Among 13 crystals of four elements, we search for one whose Young's modulus is 137.3 GPa within 9.0 GPa. The candidates are calculated one by one with SevenNet-0, using SevenNet. We start from results that are already available. Earlier calculations give the following values of volume per atom for the candidates.

| candidate | structure | volume per atom (Å³) |
|---|---|---|
| SrCaNb2O6 | P4/mmm | 13.5 |
| Ca2NbBiO6 | Amm2 | 22.1 |
| ZnInNiSb | P3m1 | 19.6 |
| AlIn3C2O2 | P3m1 | 15.8 |
| Ti2GaCuO6 | R3 | 10.6 |
| CoPdW8Si2 | P422 | 14.9 |
| Na2LiSbO4 | P-6m2 | 13.5 |
| Hf2TiCN2 | P3m1 | 11.3 |
| CoNiAsP | P3m1 | 13.0 |
| ScMnNi2P2 | Pmn2_1 | 12.8 |
| Co3NiSiGe | P3m1 | 11.1 |
| Nb2Al5Cu2Rh5 | P4mm | 14.1 |
| Ca2TaAlO6 | P4/mmm | 11.9 |

In crystals of four elements, as earlier results show, the Young's modulus mostly decreases as the volume per atom becomes larger. This served as our guide in the search.

The search begins with CoNiAsP. Its Young's modulus is 76.0 GPa. The last result falls short, so we go to Co3NiSiGe, where the volume per atom is smaller (11.1 Å³). The calculation gives 70.7 GPa. With Co3NiSiGe the value went the wrong way, contrary to the rule of thumb. This shows that the volume per atom alone does not decide the result, and the search goes on. Since the value is too low, the next choice is Ti2GaCuO6, with a smaller volume per atom of 10.6 Å³. Its result is 140.2 GPa. This is the crystal we were looking for, so the search ends here.